Which of 16 crystals of space group I4mm has a maximum zone-centre phonon frequency without LO shift of 267.46 cm⁻¹, within 20.00 cm⁻¹? We calculate maximum zone-centre phonon frequency without LO shift for one candidate at a time, at the SevenNet-0 level with SevenNet. As a starting point, the table below gives the mean nearest-neighbour distance of each candidate from earlier calculations.

```
candidate,mean nearest-neighbour distance (Å)
NiIrRuSi6,2.3935
Nb3RuCN2,2.1560
TiTaMo,2.7706
LaMgInO4,2.0342
AlGaInN3,2.0127
CeCdCuO4,2.1301
Sr2ScS3F,2.4451
SnPbTeO2,2.4717
Sr3ZrRhO7,2.1693
Sr3HfTiO7,2.1457
SrLaAlO4,2.1005
TaSbO5,1.9110
ZrGe2SnO6,2.0584
Sr2Mn2ZnAs3,2.6886
ScGaInN3,2.1277
LaLuMgO4,2.0508
```

For crystals of space group I4mm, earlier results show that a larger mean nearest-neighbour distance mostly goes with a lower maximum zone-centre phonon frequency without LO shift. This trend guides the choice of the next candidate. We begin with AlGaInN3, obtaining 650.61 cm⁻¹. Since the value is too high, Sr2ScS3F is tried next, having a larger mean nearest-neighbour distance of 2.4451 Å. It yields 325.71 cm⁻¹. From a straight line through the two latest points, the target lies near a mean nearest-neighbour distance of 2.5226 Å. We calculate SnPbTeO2, at 2.4717 Å, and obtain 455.73 cm⁻¹. This departure for SnPbTeO2 shows that mean nearest-neighbour distance does not fully determine the outcome. We continue with the remaining candidates. A larger mean nearest-neighbour distance is needed, and Sr2Mn2ZnAs3 (2.6886 Å) is calculated next, returning 261.02 cm⁻¹. After four runs, Sr2Mn2ZnAs3 is found to give 261.02 cm⁻¹, which meets the target.